Share of Cd replaced by Mg as a route to a target band gap in ZnCdO2 (P-4m2)

The share of Cd replaced by Mg is varied until the band gap of ZnCdO2 (P-4m2) comes to 1.8 eV, within 0.1 eV. The runs use B3LYP in VASP 6.6.1. The structures come from an earlier relaxation with PBE. Runs can only be done at 0, 33.3, 66.7 and 100 %.

Starting at 66.7 %, the calculation gives 3.1 eV. That is too high. One run does not show which way to go, so a second run is made at 33.3 %. It gives 2.4 eV. By a linear estimate from the last two runs, the target lies at about 5 %. The next run uses the nearest setting, 0 %, and gives 1.8 eV. This is within the tolerance, and the search ends after three runs.